# Finding a wanted Debye temperature among crystals of four elements

Here we go through 10 crystals of four elements, calculating the Debye temperature of one at a time with PBEsol in the unnamed code, until one reaches 212.90 K within 20.00 K. Earlier calculations give the mean nearest-neighbour distance for every candidate, as listed here.

```
candidate	mean nearest-neighbour distance (Å)
Al5Ni2PtRu2 (P4/mmm)	2.5219
Hf2CrCN2 (P3m1)	2.1506
TaNbGa2O8 (P2)	1.9248
Pb6Te4SeS (Cmmm)	3.0681
ZrHfTi2N4 (Pmm2)	2.1669
InAgTeSe (P1)	2.7735
Nb4VC2N3 (P-6m2)	2.1807
LaCuAuGe2 (I-4m2)	2.6588
AlGaSbP (P3m1)	2.4386
Ga5AsP3N (R3m)	2.2415
```

Among crystals of four elements, a larger mean nearest-neighbour distance has in earlier results mostly gone with a lower Debye temperature, and we use this to pick the next candidate.

For ZrHfTi2N4, the first candidate, the Debye temperature is 651.86 K.

The result is above the target. Next is InAgTeSe, with a larger mean nearest-neighbour distance of 2.7735 Å, which gives 208.75 K.

This crystal is the one we were looking for.